# Among sheets that contain selenium: which crystal has the interlayer binding energy we need

Our candidates are 10 sheets that contain selenium. The goal is an interlayer binding energy of 0.311 J/m², within 0.010 J/m². Each calculation uses LDA in VASP 6.6.1 and covers one crystal. We already know the layer spacing of each candidate from earlier calculations:

| candidate | form | layer spacing (Å) |
|---|---|---|
| PbSe | turned 180°, Pb over a hollow | 4.1625 |
| NbSe2 | turned 180°, Se over a hollow | 6.0537 |
| NbSeS | turned 180°, Se over a hollow | 5.9074 |
| Bi2Te2Se | parallel, Te over Se | 10.9130 |
| MoSe2 | turned 180°, Se over Mo | 6.3692 |
| WSeS | parallel, S over Se | 6.9673 |
| Sb2TeSe2 | parallel, Se over Te | 9.4015 |
| PtSe2 | parallel, Se over a deeper Se | 4.8546 |
| GaSe | turned 180°, Se over Se | 8.5456 |
| WSe2 | turned 180°, Se over W | 6.4052 |

We can lean on earlier results for sheets that contain selenium. In those, crystals with a larger layer spacing mostly had a lower interlayer binding energy. The choice follows this trend. First candidate: Bi2Te2Se. Its interlayer binding energy is 0.114 J/m². This is too low, so we go to a crystal with a smaller layer spacing. That is WSeS, with 6.9673 Å. Its result is 0.081 J/m². For WSeS, the value went the wrong way. The rule of thumb did not hold here. The layer spacing is only part of the story, so we continue. We are below the target. So we look for a smaller layer spacing. PbSe, at 4.1625 Å, gives 0.308 J/m². It meets the target within the tolerance. We have found our crystal.